At which pressure does the mean nearest-neighbour distance of Zn2GaAgO4 (P2/m) come to 2.028 Å, within 0.001 Å? I used PBE+D3 calculations in SIESTA to find out. Only the settings 0, 2, 4 and 6 GPa are open to calculation here.

My first run was at 4 GPa, and the result is 2.015 Å. The current value is too low. From physics, pressure usually brings the atoms closer together. The next setting is therefore 0 GPa, and there the value is 2.028 Å. That result lies close enough to the target of 2.028 Å, and the search stops after two runs.